**Matching a wanted bulk modulus within a set of crystals of space group P-6m2**

The task is to find, among 8 crystals of space group P-6m2, one whose bulk modulus is 84.6 GPa, within 6.0 GPa. Candidates are calculated one after another with r2SCAN in VASP.

For each candidate, the mean nearest-neighbour distance from earlier calculations is listed here.

```
candidate   mean nearest-neighbour distance (Å)
Ba2Ag2BiSb                                3.115
Sc2CuAgO4                                 1.994
Sn2SbBr                                   3.133
Os7Re                                     2.677
Al2CuAgO4                                 1.918
CsSn2AsBr2                                3.185
BaAlGa                                    2.940
Al2SbAs                                   2.702
```

Earlier results for crystals of space group P-6m2 show that those with a larger mean nearest-neighbour distance mostly have a lower bulk modulus. We use this to guide the choice.

Candidate one: Sn2SbBr. Result: 36.0 GPa. That's too low, so next is a crystal with a smaller mean nearest-neighbour distance: BaAlGa, at 2.940 Å. It gives 40.2 GPa. Because the result is too low, Al2SbAs is calculated next. Its mean nearest-neighbour distance of 2.702 Å is smaller, and it yields 76.6 GPa. Drawing a straight line through the two latest results gives a mean nearest-neighbour distance of about 2.650 Å. We take Os7Re, at 2.677 Å the closest of those left, and get 433.0 GPa. The search ends here without a match. Going by the results so far and the rule that guided the search, the crystal we want should have a mean nearest-neighbour distance between 2.677 Å and 2.702 Å, but none of the untried candidates falls in that range. The closest result came from Al2SbAs, at 76.6 GPa.